Calculations with PBE, run in the unnamed code, were set up to find the share of Si replaced by Ge at which the density of Co2PdPtSi4 (Pm) reached 9.05 g/cm³, give or take 0.08 g/cm³. Only a fixed set of settings was available for the simulations: 0, 25, 50, 75 and 100 %.

The initial run was made at 100 % and gave 9.86 g/cm³. An extreme setting opened the search and produced a value above the target. The next step therefore went the only way left, to 50 %, where the result was 9.08 g/cm³. That settled it. The result lay within the tolerance, and two runs had been enough.